The aim is to find the pressure at which the lattice parameter c of Ga (Cmce) reaches 4.514 Å, to within 0.009 Å. This is answered with PBE calculations in VASP. The available runs are restricted to 0, 2, 4 and 8 GPa.

The search begins at 8 GPa, where the value is 4.402 Å. It is known that pressure usually shortens the lattice parameters. With the present value too low, the search therefore moves to 4 GPa, which returns 4.472 Å. Fitting a straight line to the last two results puts the target at roughly 1.6 GPa. The closest setting that can be used is 2 GPa, and it gives 4.520 Å. This falls within tolerance, so the search is complete after three runs.